# Screening films with (11-20) faces for a crystal with a given electron affinity

Among 11 films with (11-20) faces, we look for one with an electron affinity of 2.74 eV, to within 0.09 eV. Calculations use PBEsol in VASP, one candidate per run. Structural relaxation was done beforehand, with PBE.

Earlier calculations give the following values of band gap for the candidates:

```
candidate,crystal structure,film,band gap (eV)
Al2Ga3P5(11-20),R3m,5.8 Å,0.5
KBrO3(11-20),R3m,18.1 Å,4.1
Al2AsP(11-20),P3m1,7.9 Å,1.8
Ga2BiSb(11-20),R3m,8.9 Å,0.3
AlInSbAs(11-20),R3m,4.4 Å,1.5
InN(11-20),wurtzite,7.2 Å,0.5
Ge(11-20),P6_3/mmc,"4.1 Å, H-capped",2.6
TiSiC2(11-20),P6_3mc,8.0 Å,0.9
InAlSb2(11-20),P3m1,9.1 Å,1.0
SiGeC(11-20),P3m1,10.0 Å,0.2
AlInS3(11-20),R3c,9.5 Å,1.3
```

The choice is guided by earlier results for films with (11-20) faces, where a larger band gap mostly went along with a smaller electron affinity.

The calculation for AlInS3(11-20), our first candidate, gives an electron affinity of 4.88 eV. The last value is too high. A larger band gap points to KBrO3(11-20), at 4.1 eV, which gives 2.36 eV. The result is below the target, which points to a crystal with a smaller band gap. For Ge(11-20), with a band gap of 2.6 eV, the value obtained is 2.77 eV. That matches the target within the tolerance. This crystal is the one we were looking for.